### Which strain along [100] under uniaxial stress sets the minimum direct gap of Si3Ge3SnC (Cm) to a given value

Target: minimum direct gap of Si3Ge3SnC (Cm) equal to 0.454 eV within 0.010 eV, varying strain along [100] under uniaxial stress. Method SCAN, code VASP 6.6.1. Before these calculations, all crystal structures were relaxed with PBEsol. There are no runs outside -1, 0, +1 and +2 %, so intermediate settings cannot be checked.

The initial calculation at 0 % gives 0.394 eV. Below the target, and one run cannot tell which way to move. At -1 %: 0.447 eV. This meets the target within the tolerance. Total: two runs.